### Screening crystals of space group I-4 for a target band gap

Which of 8 crystals of space group I-4 has a band gap of 1.56 eV, to within 0.07 eV? We calculate the band gap for one candidate at a time, using PBE+D3 in SIESTA. A separate method, PBEsol, was used to relax the crystal structures before these calculations were run. Before we start, here is the mean atomic mass of each candidate, which is known in advance.

| candidate | mean atomic mass (u) |
|---|---|
| AlGaIn2P4 | 56.28 |
| Mg2SiSnN4 | 31.43 |
| AlGaIn2N4 | 47.80 |
| CsLaAu4O8 | 84.84 |
| Si5GeN8 | 23.22 |
| AlGaIn2Sb4 | 101.67 |
| AlGaIn2As4 | 78.25 |
| AlInHgTe4 | 121.83 |

For crystals of space group I-4, earlier results suggest that the band gap is mostly smaller where the mean atomic mass is higher. This is our guide in choosing the next candidate. We begin with AlGaIn2Sb4, which gives a band gap of 0.35 eV. Too low. Following the rule of thumb, we move to a lower mean atomic mass and try AlGaIn2P4 (56.28 u), which gives 1.68 eV. We are above the target, so we go to AlGaIn2As4, whose mean atomic mass is higher at 78.25 u. This gives 0.58 eV. Here the search finishes, and it has not turned up the crystal we wanted. Based on our results and on the rule used to choose candidates, a mean atomic mass between 56.28 u and 78.25 u would be expected, but none of the candidates still untried has one. Of everything we computed, AlGaIn2P4's value of 1.68 eV was the closest.